The question here is at which biaxial strain in the (0001) plane the mean nearest-neighbour distance of ZrHf3Nb2N6 (P3m1) reaches 2.2275 Å, within 0.0010 Å. Calculations with r2SCAN in VASP answer it. One thing to be aware of is that the setting cannot be varied freely. Runs are possible at -1.2, 0, +1.2 and +2.4 % and at no other values.

Starting at -1.2 %, the value is 2.2215 Å. The current result is too low, and stretching a crystal usually moves its atoms apart. Putting those two together, the next setting to try was 0 %. It gave 2.2270 Å. That is close enough to 2.2275 Å, so no further runs were needed.